We search 9 crystals that contain strontium for a formation energy of −1.766 eV/atom, within 0.090 eV/atom. The calculations use PBE in GPAW 26.7.0. One candidate is done at a time.

The table lists the volume per atom of each candidate. The values come from earlier calculations.

| candidate | structure | volume per atom (Å³) |
|---|---|---|
| SrMoSnO6 | P312 | 14.91 |
| Sr2CuTeO2 | P4/mmm | 20.10 |
| SrHfAl2O6 | P4/mmm | 10.31 |
| Sr2HfSnO6 | Fm-3m | 14.05 |
| Ba2SrO3 | P-3m1 | 20.46 |
| SrSnPb2 | P4/mmm | 31.10 |
| Sr2SnPbO6 | Fm-3m | 14.68 |
| Sr3HfF10 | Pmmm | 13.93 |
| Sr2CuCBr | P4/mmm | 23.56 |

The choice rests on earlier results for crystals that contain strontium. In these, the volume per atom and the formation energy mostly rise together. Sr3HfF10 is calculated first. It gives −3.752 eV/atom. The value falls short. The choice moves to a larger volume per atom: Sr2CuCBr, at 23.56 Å³. It gives −0.500 eV/atom. From the last two results, a straight line gives a volume per atom of about 19.81 Å³. The candidate Sr2CuTeO2, at 20.10 Å³, is nearest. It gives −1.720 eV/atom. That is close enough to −1.766 eV/atom. This crystal is the answer.